In this part I wanted to find out at which share of Si replaced by Ge the volume per atom of ZnSiN2 (R-3m) reaches 8.6 Å³, within 0.1 Å³. To answer this I ran calculations with PBEsol in VASP 6.6.1. The settings available to me were 0, 33.3, 66.7 and 100 %, and no others.

For a starting point I chose 33.3 %. This gave 8.9 Å³. Since the result was too high and a single run did not show the direction, I ran a second calculation at 66.7 %, which gave 9.2 Å³. I had moved in the wrong direction, so my next run was at 0 %, on the other side. The result was 8.6 Å³. That is close enough to the target of 8.6 Å³, and the search ended after three runs.